Screening of crystals of space group Pmm2 for a chosen band gap

To find which of 11 crystals of space group Pmm2 has a band gap of 0.4 eV within 0.1 eV, I calculated the candidates one by one using VASP 6.6.1 at the PBE+D3(BJ) level. The table below lists the formation energy of each candidate, taken from earlier calculations.

```json
[
  {"candidate": "Zr2BrN2Cl", "formation energy (eV/atom)": -1.835},
  {"candidate": "Ta2VMoS8", "formation energy (eV/atom)": -1.056},
  {"candidate": "Hf2BrN2Cl", "formation energy (eV/atom)": -1.899},
  {"candidate": "TaW2SnS8", "formation energy (eV/atom)": -0.703},
  {"candidate": "W3MoS8", "formation energy (eV/atom)": -0.963},
  {"candidate": "Ti2BrN2Cl", "formation energy (eV/atom)": -1.569},
  {"candidate": "TaMoSn2S8", "formation energy (eV/atom)": -0.524},
  {"candidate": "ReW3Se8", "formation energy (eV/atom)": -0.442},
  {"candidate": "TiSnPbC", "formation energy (eV/atom)": 0.414},
  {"candidate": "LiAuICl", "formation energy (eV/atom)": -0.826},
  {"candidate": "Al3InB4N8", "formation energy (eV/atom)": -0.428}
]
```

In earlier results for crystals of space group Pmm2, those with a higher formation energy mostly had a smaller band gap. I relied on this when choosing the next candidate. I began with Hf2BrN2Cl, which gave 2.1 eV. This is too high, so I turned to a crystal with a higher formation energy: Al3InB4N8, whose formation energy is -0.428 eV/atom. It gave 0.4 eV. This crystal is the one that was sought, and the search ended after two runs.